Among 10 crystals with the zinc-blende structure, a crystal with an elastic constant C12 of 61 GPa ± 1 GPa is sought. Candidates are calculated one after another using UPET 0.3.1 at the PET-MAD-S 1.6+D3(BJ) level.

Earlier calculations provide the mean nearest-neighbour distance for every candidate, as shown below.

| candidate | mean nearest-neighbour distance (Å) |
|---|---|
| ZnO | 1.96 |
| ZnTe | 2.63 |
| GaSb | 2.64 |
| ZnS | 2.32 |
| AlAs | 2.45 |
| AlSb | 2.66 |
| GaP | 2.35 |
| InP | 2.54 |
| AlP | 2.36 |
| ZnSe | 2.44 |

The choice of candidates is guided by earlier results for crystals with the zinc-blende structure, in which a larger mean nearest-neighbour distance mostly goes with a lower elastic constant C12.

A first calculation for AlAs gave an elastic constant C12 of 53 GPa. As the last result is too low, AlP, with a smaller mean nearest-neighbour distance (2.36 Å), was calculated next and gave 61 GPa. This crystal reproduces 61 GPa within the tolerance and is therefore the one that was looked for.